# Tuning the mean nearest-neighbour distance of Sn5Se3S7 (single layer) through the share of Sn replaced by Ge

To find the share of Sn replaced by Ge at which Sn5Se3S7 (single layer) attains a mean nearest-neighbour distance of 2.531 Å, within 0.008 Å, we performed a series of PET-OMat-S calculations with UPET 0.3.1. Since runs are possible only at 0, 40, 60, 80 and 100 %, the answer is restricted to these values.

The first calculation, at 100 %, gives 2.450 Å. With the first run at the edge of the range giving too low a value, the search could continue in one direction only, and the run at 60 % then gave 2.498 Å.

A straight line through the last two results reaches the target at about 33 %. The nearest available setting is 40 %, which gives 2.526 Å. The result is thus within the tolerance, and the search concluded after three runs in total.

The runs described above are summarized in the following table in the sequence in which they were made.

```
share replaced (%)  mean nearest-neighbour distance (Å)
100                                               2.450
60                                                2.498
40                                                2.526
```